The question is this. At what strain along [111] under uniaxial stress does the isotopically pure lattice thermal conductivity at 300 K of BAs (zinc blende) reach 1287 W/(m K), within 10 W/(m K)? We answer it with PBEsol calculations in GPAW. Runs are only possible at 0, +1.2, +2.4 and +3.6 %.

Run one, at 0 %, returns 1415 W/(m K). The first setting was the outermost one available. Its value was too high. So the remaining choices all lie on one side. We try +2.4 % next and obtain 1285 W/(m K). That lies within the tolerance. The search is complete after two runs. To hit 1287 W/(m K) exactly, one would need about +2.36 %, by interpolation between the runs.